Among 10 crystals of space group Cm, we look for one with a mean nearest-neighbour distance of 2.804 Å, within 0.040 Å, calculating the mean nearest-neighbour distance with SevenNet-0 in SevenNet 0.13.0 for one candidate at a time. The table below gives the mean atomic mass of each candidate, which is known beforehand.

| candidate | mean atomic mass (u) |
|---|---|
| Al5InSbAs4P | 58.5 |
| Ga4Sb2AsP | 78.5 |
| Hg5Te3Se2 | 154.4 |
| CsRbNa2H4O4 | 27.7 |
| MnCdTe2 | 105.6 |
| GaPN2O | 28.9 |
| SiGe11 | 68.9 |
| In6SbAsP4 | 84.1 |
| CdSnTeSe | 109.4 |
| LuAlGaInO6 | 48.2 |

Among crystals of space group Cm, a higher mean atomic mass has mostly gone together with a larger mean nearest-neighbour distance in earlier results. This trend guides which candidate we try next. The search starts with Al5InSbAs4P, which gives 2.468 Å. This is too low, so we turn to a crystal with a higher mean atomic mass: In6SbAsP4, whose mean atomic mass is 84.1 u. It gives 2.602 Å. Following a straight line through the previous two results, the target lies at a mean atomic mass of about 122.7 u. We therefore take CdSnTeSe, whose mean atomic mass of 109.4 u is closest among the rest, and obtain 2.862 Å. From a linear estimate based on the last two results, the target corresponds to a mean atomic mass near 103.8 u. The closest remaining candidate is MnCdTe2 (105.6 u), which yields 2.772 Å. That result lies within the tolerance, which makes this crystal the one sought. The search took four runs in total.